Finding a chosen minimum direct gap in one of the crystals of three elements

Search over 12 crystals of three elements. Target minimum direct gap: 0.66 eV within 0.10 eV. Each candidate is a separate r2SCAN calculation in GPAW 26.7.0.

Known formation energies from earlier calculations, listed by candidate:

```
candidate     structure  formation energy (eV/atom)
MgSnO2              R3m                     −1.7682
Sc3InO6              Pm                     −3.2048
Ca4TeSe3          Pm-3m                     −2.1754
ZnAl2O4          spinel                     −2.8669
LuNbO4            P-4m2                     −3.2270
MgZn2O3           I-4m2                     −2.0271
Pb2SeS             C2/m                     −0.6741
Pb4Se3S          P4/mmm                     −0.6676
Si5Ge7P16            P1                      0.0697
TiPtSi     half-Heusler                     −1.0392
MgCdS2           P4/mmm                     −1.1936
Ge8Te5Se3            Cm                     −0.0819
```

The search relies on earlier results for crystals of three elements. In these, the minimum direct gap is mostly smaller where the formation energy is higher. TiPtSi is calculated first. It gives 2.08 eV. Too high. So the next pick has a higher formation energy. Si5Ge7P16, with 0.0697 eV/atom, gives 0.53 eV. A straight line through the last two results puts the target at a formation energy of about −0.0233 eV/atom. Ge8Te5Se3 comes nearest among those left, at −0.0819 eV/atom. It gives 0.54 eV. That is too low. Next comes a crystal with a lower formation energy: Pb4Se3S, at −0.6676 eV/atom. It gives 0.55 eV. The value is too low, so the search moves to a lower formation energy. Pb2SeS has −0.6741 eV/atom, and its result is 0.64 eV. This crystal fits. The search is complete after five runs.